For SiGeO4 (Cmmm), the strain along [100] under uniaxial stress is varied until the band gap equals 3.15 eV within 0.01 eV. All runs use PBEsol in VASP 6.6.1. Only the settings -2, -1, 0, +1 and +2 % can be used for runs.

At 0 %, the first result is 3.04 eV.

The result falls short of the target. To learn the direction, a second run is made at -2 %. It gives 3.15 eV. This is close enough to the target. The search was completed in two runs.